This report tracks a search: we vary the biaxial strain in the (0001) plane for CuAu3Sn4 (P-3m1) until its volume per atom reaches 22.492 Å³ within 0.050 Å³, calculating with PET-OMat-S in UPET 0.3.1. We restrict the search to -2, -1, 0, +1 and +2 %, since the setup allows runs at these settings only.

We begin with a run at 0 %, which gives 22.743 Å³. The current value is too high, and stretching a crystal usually gives it more volume. The next run therefore uses -2 % and returns 22.257 Å³. A straight line through the last two runs reaches the target at about -1.0 %. The nearest available setting is -1 %, and it gives 22.500 Å³. The result matches 22.492 Å³ within the tolerance, and the search stops after three runs.